**Control of the mean nearest-neighbour distance of Cd2SO (P3m1) through the biaxial strain in the (0001) plane**

We sought the biaxial strain in the (0001) plane at which the mean nearest-neighbour distance of Cd2SO (P3m1) reaches 2.2881 Å, within 0.0010 Å. The mean nearest-neighbour distance was calculated with PBEsol in VASP. Only 0, +1.2, +2.4 and +3.6 % are available as settings for the runs.

At 0 %, the result is 2.2809 Å. The current result is too low. Because stretching a crystal usually moves its atoms apart, the search moved to +2.4 %, which gave 2.2946 Å.

A straight line through the last two runs points to about +1.3 %. The run at +1.2 %, the nearest setting, gives 2.2878 Å. This lies within the tolerance, which ends the search after three runs.